The task is to find the biaxial strain in the (001) plane at which the mean nearest-neighbour distance of Ir (fcc) reaches 2.723 Å, within 0.002 Å. This is answered by calculations with PET-MAD-S 1.6 in UPET. A run may be performed at each of the settings -1.5, 0, +1.5 and +3 %, but at no other setting.

The search begins at -1.5 %, where the result is 2.683 Å. The current value is too low. It is known that stretching a crystal usually moves its atoms apart, so the search continues with +1.5 %, which yields 2.730 Å.

The target falls between the values obtained at -1.5 % and at +1.5 %. A run at 0 %, between these settings, gives 2.724 Å. This lies within the tolerance of the target value, and no further runs are needed.